# HfMoSe5 (I4mm): pressure required for a target lattice parameter c

For HfMoSe5 (I4mm), the pressure giving a lattice parameter c of 11.703 Å within 0.060 Å is located with PBEsol calculations in VASP. Calculations are available only at 0, 1, 2 and 3 GPa.

We start at 0 GPa, which gives 12.269 Å.

2 GPa is chosen next because the value is too high and pressure usually shortens the lattice parameters. It gives 11.679 Å.

The result matches the target of 11.703 Å within tolerance, and no further runs are needed.

By interpolation, the value would be exactly 11.703 Å at about 1.92 GPa.